The search covers 11 films that contain chromium, with the goal of a surface energy of 0.7 J/m² to within 0.1 J/m². Candidates are calculated one by one with PBEsol as implemented in VASP. The table below lists the mean nearest-neighbour distance of each candidate, taken from earlier calculations.

```
candidate        crystal structure    film  mean nearest-neighbour distance (Å)
CrMoCN(11-20)                 P3m1   8.3 Å                                1.974
Cr2SbAs(100)                Pmn2_1   5.5 Å                                2.498
CrAgTeSe(11-20)                R3m   4.3 Å                                2.432
Ti2CrN3(001)                  Immm   4.4 Å                                2.026
CrB4(110)                     Immm   4.9 Å                                1.749
CrFeAs(100)                 P4/nmm   3.6 Å                                2.338
TiCrN2(110)                 P4/mmm   6.2 Å                                2.041
MnCrTe2(11-20)               P-3m1   8.2 Å                                2.691
CrCo2Si(110)               Heusler   5.9 Å                                2.342
LiCrPBr(11-20)                P3m1   5.3 Å                                2.348
BaCr2As2(101)               I4/mmm  11.5 Å                                2.575
```

For films that contain chromium, earlier results show a general trend: where the mean nearest-neighbour distance is larger, the surface energy is mostly lower. This trend guides the choice.

1. The calculation for CrCo2Si(110), the first candidate, gives 2.4 J/m².
2. Since the result is above the target, a crystal with a larger mean nearest-neighbour distance is chosen next. This is MnCrTe2(11-20), whose mean nearest-neighbour distance is 2.691 Å, and its result is 0.7 J/m².

This is close enough to the target of 0.7 J/m², and the search among the crystals ends here.